Among 9 sheets that contain indium, we look for one whose ionisation energy equals 6.1 eV within 0.1 eV. GPAW calculates the ionisation energy at the PBE level for one candidate at a time. Earlier calculations supply the mean nearest-neighbour distance for every candidate. The table collects these values.

```
candidate	mean nearest-neighbour distance (Å)
AlInSe2	2.5771
In2TlI3	3.2656
Ga2In4Se3S3	2.5196
InBr	3.0230
InClO	2.2959
TaInP2Br2	2.5599
InCl3	2.5582
In2S3	2.5983
InTeI	2.7797
```

Earlier results for sheets that contain indium show that a larger mean nearest-neighbour distance mostly goes with a lower ionisation energy. This guides the choice of the next candidate.

First, InCl3 yields 8.2 eV. The result exceeds the target. We move to a larger mean nearest-neighbour distance and take InBr (3.0230 Å), which yields 5.0 eV. Fitting a straight line to the last two points gives a mean nearest-neighbour distance of roughly 2.8632 Å. Of the remaining crystals, InTeI comes closest at 2.7797 Å. It yields 6.2 eV. This crystal meets the target of 6.1 eV, so the search ends after three runs.